For GaInCu2O4 (P-3m1), we search for the biaxial strain in the (10-10) plane that brings the minimum direct gap to 0.91 eV, accepting any result within 0.01 eV. All runs use PBE in VASP 6.6.1. Runs are available at -2, -1, 0, +1 and +2 % and at no other settings.

We begin at 0 % and obtain 0.85 eV.
The result is lower than wanted. Which way to move is not yet known from one run, so the next calculation is at -2 %. It gives 0.98 eV.
At -1 %, the available setting closest to the linear estimate of -0.9 % from the last two runs, the result is 0.91 eV.
This is within the tolerance, so the search is complete.